This section determines the biaxial strain in the (0001) plane at which TaSe2 (R-3m) attains a strain normal to the plane of -0.3 %, with a tolerance of 0.1 %. All runs use r2SCAN+D3(BJ) in VASP. Runs are possible at -1.6, -0.8, +0.8 and +1.6 % and at no other setting.

A first calculation at -0.8 % gives 0.4 %.

At this stage the value is too high. Because a crystal that is stretched in a plane usually gets thinner across it, the search moves to +1.6 %. The result is -0.6 %.

The last two runs define a straight line. It meets the target at roughly +0.88 %, so the next run is at +0.8 %. The value is -0.3 %.

This value is close enough to the target of -0.3 %. No further run is needed.